# Looking for the right density among crystals that contain barium

Among 13 crystals that contain barium, we calculate the density of one candidate at a time with MACE-MPA-0 in MACE 0.3.16, looking for one within 0.100 g/cm³ of 4.807 g/cm³.

What we already know is the mean atomic mass of each crystal:

```
candidate   structure  mean atomic mass (u)
Ba2Al3FeO8         P3                    39
BaMnPbAs         Imm2                   119
Ba3GeSe4        Pm-3m                   100
BaZr2SnO6      P4/mmm                    53
BaSrFeBiO6      F-43m                    59
Ba2Zr7O16         R-3                    47
BaNaHfBiO6      F-43m                    64
Ba2LaRuO6         R-3                    61
Ba2HfTiO6        P4mm                    60
BaSi6N8          Imm2                    28
BaNbAsO6         P312                    45
Ba3HfGeO7        I4mm                    65
BaZrAl2O6        Imm2                    38
```

Previous results give us a rule of thumb for crystals that contain barium. When their mean atomic mass is higher, their density is mostly higher too, and this guides the choice. Our first calculation, for BaSi6N8, gives 3.767 g/cm³. That is too low, so the next pick has a higher mean atomic mass: BaZr2SnO6, at 53 u. It gives 5.887 g/cm³. The last two results, joined by a straight line, reach the target at a mean atomic mass of about 40 u. Among the remaining crystals, Ba2Al3FeO8 is nearest with 39 u, giving 4.016 g/cm³. A linear estimate from the last two results points to a mean atomic mass near 45 u. Of those still untested, BaNbAsO6 is closest at 45 u, and it comes out at 4.816 g/cm³. This crystal fits the target of 4.807 g/cm³, and the search ends here.